## Worked exercise: setting the formation energy of Sc2GeTe2Se2 (Pmm2) through the share of Sc replaced by Bi

The exercise asked at which share of Sc replaced by Bi the formation energy of Sc2GeTe2Se2 (Pmm2) reached −0.41 eV/atom, within 0.05 eV/atom. Calculations with PBE in VASP were used to answer it. Only 0, 25, 50, 75 and 100 % were open to calculation, so the answer had to be chosen from among these values.

At 75 %, the first calculation gave −0.31 eV/atom. The value was too high. Since one run could not tell us the direction, we tried 50 % next and obtained −0.55 eV/atom. The settings 50 % and 75 % were neighbours, and the target of −0.41 eV/atom lay between their results. Neither result fell within the tolerance, so the search ended without a match. The closer of the two was 75 %, with −0.31 eV/atom. A straight line between the two results reached the target at about 65 %.